For MoSeS (P-6m2), the mean nearest-neighbour distance is to be brought to 2.440 Å within 0.001 Å by choosing the biaxial strain in the (0001) plane. Runs use LDA in VASP. The available settings are -2.25, -1.5, -0.75 and 0 %, and no others.

At 0 %, the first calculation gives 2.445 Å. So far the result is too high. It is known that stretching a crystal usually moves its atoms apart. The search therefore moves to -0.75 %, which gives 2.440 Å. That meets the target of 2.440 Å within the tolerance, so no further runs are needed.